A target maximum zone-centre phonon frequency without LO shift among crystals of three elements

A maximum zone-centre phonon frequency without LO shift of 417 cm⁻¹, within 20 cm⁻¹, is sought among 14 crystals of three elements. Candidates are calculated one after another with vdW-DF-cx in SIESTA. The following table shows the volume per atom for each candidate, taken from earlier calculations.

| candidate | structure | volume per atom (Å³) |
|---|---|---|
| TaSbO5 | Pmma | 14.198 |
| MgHgS2 | R3m | 24.603 |
| GaInSe2 | P6_3mc | 27.137 |
| CdCoF4 | Cmmm | 13.560 |
| Sc5InN6 | P4/mmm | 11.579 |
| ZnGeN2 | P-6m2 | 12.984 |
| LiTlGe | half-Heusler | 22.973 |
| CoAuSn8 | C222 | 24.077 |
| NaAlSi | P4/nmm | 20.928 |
| BiVO4 | Cmmm | 13.048 |
| AlIn2N3 | P-3m1 | 11.437 |
| SrCaF4 | P4/nmm | 14.945 |
| Zn2BrN | P3m1 | 17.707 |
| HfTaC2 | R-3m | 11.646 |

Among crystals of three elements, a larger volume per atom mostly goes with a lower maximum zone-centre phonon frequency without LO shift, according to earlier results. The search made use of this. First, GaInSe2 is tried. It gives a maximum zone-centre phonon frequency without LO shift of 268 cm⁻¹. The result is below the target. So the next candidate has a smaller volume per atom: LiTlGe, at 22.973 Å³. It gives 239 cm⁻¹. Contrary to the rule of thumb, LiTlGe gives a result further from the target. The volume per atom does not account for everything. The search continues. Since the value falls short of the target, Zn2BrN follows, with a smaller volume per atom (17.707 Å³) and a result of 588 cm⁻¹. A straight line through the last two results puts the target at a volume per atom of about 20.287 Å³. Of the remaining candidates, NaAlSi comes nearest, with 20.928 Å³. It gives 398 cm⁻¹. This crystal is therefore the one sought.